The task here is to pick out, from 14 films that contain nitrogen, one with a band gap of 1.74 eV to within 0.08 eV. The band gap is calculated one crystal after another, using PBEsol in GPAW. For each candidate, the mean nearest-neighbour distance from earlier calculations is as follows.

```
candidate       crystal structure                    film  mean nearest-neighbour distance (Å)
YInN2(001)               I4_1/amd                   4.6 Å                                2.251
TiSiN2O(010)                   Cc                   8.7 Å                                1.701
ZnCdNCl(11-20)                R3m                   3.5 Å                                2.052
HfGeN2O(010)                   Cc                  12.3 Å                                1.832
Zr2TiN3(001)                 Immm                  14.1 Å                                2.154
ZrN(001)                rock salt                   4.6 Å                                2.211
HgSnN2(11-20)                P3m1                   7.1 Å                                2.073
MgGeN2(11-20)                R-3m                   8.9 Å                                1.995
Sc2InN3(110)               I4/mmm                   6.8 Å                                2.200
BaCSNCl(010)               P2_1/m                   4.6 Å                                1.941
TiN(110)                rock salt                   8.9 Å                                2.037
Ba2N(10-11)                  R-3m                  10.1 Å                                2.631
In4SbPN2(100)                   –  8 Å, Sb at the surface                                2.236
YAl2N3(110)                Cmc2_1                  10.0 Å                                1.926
```

Among films that contain nitrogen, a larger mean nearest-neighbour distance has mostly gone with a smaller band gap in earlier results, so the search uses that as a guide. In4SbPN2(100) goes first and comes out at 0.98 eV. Too low. Going to a smaller mean nearest-neighbour distance, I picked ZnCdNCl(11-20) (2.052 Å), which gives 1.68 eV. This result fits, so this crystal is the answer and the search ends.